The aim was to identify, among 10 crystals of four elements, a crystal whose band gap equals 0.34 eV to within 0.07 eV. Calculations at the PBEsol level were run with VASP for one candidate at a time. The mean atomic mass, already known for each candidate, is listed in the following table.

| candidate | mean atomic mass (u) |
|---|---|
| Li2Cd2Pd3Pt9 (Fmm2) | 144.60 |
| Al2Ga5InP8 (I-4) | 47.82 |
| Zn2HgTe2Se (Imm2) | 110.92 |
| Cd3TeSeS (Pmm2) | 95.98 |
| ZrTiSn2O6 (R3m) | 47.25 |
| Al4CoNiIr2 (I4mm) | 76.25 |
| CdHg2Se2S (Imm2) | 117.27 |
| InAgSO (P3m1) | 67.69 |
| ScZr2CuO6 (I-42m) | 38.69 |
| Nb2SnPb3O9 (Pm) | 71.34 |

Since, for crystals of four elements, a higher mean atomic mass has mostly been accompanied by a smaller band gap in earlier results, candidates are chosen with this in view.

The first candidate was ScZr2CuO6, for which a band gap of 0.59 eV was obtained. The value exceeds the target. Accordingly, Al2Ga5InP8, whose mean atomic mass is higher at 47.82 u, was calculated next and yielded 1.49 eV. Against expectation, the value for Al2Ga5InP8 lies further from the target. Evidently the mean atomic mass does not determine the outcome alone. The search was continued. A result above the target was obtained, so Cd3TeSeS was selected, having a higher mean atomic mass of 95.98 u. The calculation gave 0.37 eV. This crystal is therefore the one that was sought, and the search is ended.